Crystals of three elements: identification of a crystal with a target formation energy

Which of 13 crystals of three elements has a formation energy of −1.234 eV/atom within 0.100 eV/atom? Candidates are calculated one after the other with PBEsol in the unnamed plane-wave code. Values of mean nearest-neighbour distance for each candidate, from earlier calculations, are listed below.

| candidate | structure | mean nearest-neighbour distance (Å) |
|---|---|---|
| ZrMoN | P3m1 | 2.15 |
| LiCuO | I4/mmm | 1.87 |
| SrHfO3 | R-3 | 2.13 |
| MgGaAu | P-62m | 2.73 |
| InTlTe5 | C2 | 2.87 |
| SnSe4C | C2/m | 2.15 |
| TaAl2Co3 | Cm | 2.44 |
| SiGe18Pb | Pm | 2.46 |
| Pd5Si3Ge2 | C2/m | 2.43 |
| VFeNi6 | Cmmm | 2.46 |
| Ni3Cu3Sn2 | R-3m | 2.55 |
| HfTa3O8 | Pmmm | 2.02 |
| GaIn3Sb4 | Pmm2 | 2.74 |

The selection uses a trend from earlier results for crystals of three elements: where the mean nearest-neighbour distance is larger, the formation energy is mostly higher.

Starting with Pd5Si3Ge2, the result is −0.421 eV/atom. Since the value is above the target, ZrMoN is chosen next for its smaller mean nearest-neighbour distance of 2.15 Å. It yields −0.860 eV/atom. The linear estimate is a mean nearest-neighbour distance of about 1.91 Å. Among the candidates not yet calculated, LiCuO is closest with 1.87 Å. It gives −1.202 eV/atom. The result matches the target, which identifies this crystal as the one sought and ends the search.